**Locating a required density among crystals of space group P-31m**

The question is which of 10 crystals of space group P-31m reaches a density of 3.999 g/cm³ to within 0.200 g/cm³. Candidates are calculated one after another with PBE in SIESTA 5.4.2. For each candidate the mean atomic mass is known in advance. The table gives these values.

| candidate | mean atomic mass (u) |
|---|---|
| V2N | 38.6 |
| Ta2N | 125.3 |
| SrAs2O6 | 37.1 |
| Li2SnF6 | 27.4 |
| Fe2N | 41.9 |
| Li2HfF6 | 34.0 |
| Cr2N | 39.3 |
| Li2ZrF6 | 24.3 |
| Mn6O | 49.4 |
| Nb2N | 66.6 |

Earlier work on crystals of space group P-31m shows that a higher mean atomic mass is mostly found together with a higher density, and this is used to direct the search. V2N is calculated first, giving a density of 6.082 g/cm³. Too high. Moving to a lower mean atomic mass, the search takes Li2ZrF6, whose mean atomic mass is 24.3 u, and obtains 3.472 g/cm³. A straight line through the last two results puts the target at a mean atomic mass of about 27.2 u. Of the remaining candidates, Li2SnF6 (27.4 u) comes nearest, and it gives 3.935 g/cm³. Li2SnF6 meets the target of 3.999 g/cm³ with 3.935 g/cm³, after three runs.